We want to know at which biaxial strain in the (0001) plane the density of Rh2O3 (R-3c) reaches 7.61 g/cm³, within 0.01 g/cm³. We answer this with PET-OMat-S calculations in UPET 0.3.1. Runs are available at 0, +1, +2 and +3 % and at no other settings.

The search opens with a run at 0 %, which gives 7.79 g/cm³. The value obtained so far is too high. Since stretching a crystal usually lowers its density, the next run uses +1 %, which gives 7.73 g/cm³.

A straight line through the last two runs reaches the target at about +3.0 %. The nearest available setting is +3 %, which gives 7.60 g/cm³. With this result inside the tolerance, we stop after three runs.